Selecting crystals that contain indium by their maximum zone-centre phonon frequency without LO shift: a worked example

The question is which of 14 crystals that contain indium reaches a maximum zone-centre phonon frequency without LO shift of 611.5 cm⁻¹, to within 20.0 cm⁻¹. Each candidate is calculated separately with PET-OMAD-S, using UPET 0.3.1. The following table shows each candidate with its known mean atomic mass.

```
candidate     structure  mean atomic mass (u)
Al3In2Sb2P3          Cm                    65
InCuTeS             R3m                    85
In2S3              R-3c                    65
V3In3N8              Pm                    44
LaIn3        Cu3Au type                   121
InAsO4           I4_1/a                    42
In2B3As5           Imm2                    64
ScAlIn2N4          P2/m                    45
AlGaIn2Sb4         Pmm2                   102
Ga2InP3            Imm2                    58
In2Au2Te3S           C2                   130
In5As2P2N           R3m                    80
Cs2NaInF6         Fm-3m                    52
AlIn2SbAs2         Imm2                    88
```

For crystals that contain indium, earlier results give a useful rule: when the mean atomic mass is higher, the maximum zone-centre phonon frequency without LO shift is mostly lower. The choice below follows this rule.

The first candidate is AlGaIn2Sb4. Its maximum zone-centre phonon frequency without LO shift comes out as 295.9 cm⁻¹. The value is short of the target, so a crystal with a lower mean atomic mass comes next. For In2B3As5, with 64 u, the result is 587.5 cm⁻¹. Linear estimate from the last two results: mean atomic mass about 61 u. The nearest remaining candidate, Ga2InP3 at 58 u, gives 364.1 cm⁻¹. Here the rule of thumb fails. The result for Ga2InP3 moved away from the target, so the mean atomic mass is not the whole story. We keep searching. To raise the result, we choose a lower mean atomic mass. The candidate InAsO4 (42 u) gives 770.9 cm⁻¹. From the last two results, a straight line points to a mean atomic mass near 48 u. ScAlIn2N4 is nearest among those left, with 45 u, and gives 620.7 cm⁻¹. This crystal meets the target of 611.5 cm⁻¹ within the tolerance. The search ends here, after five runs.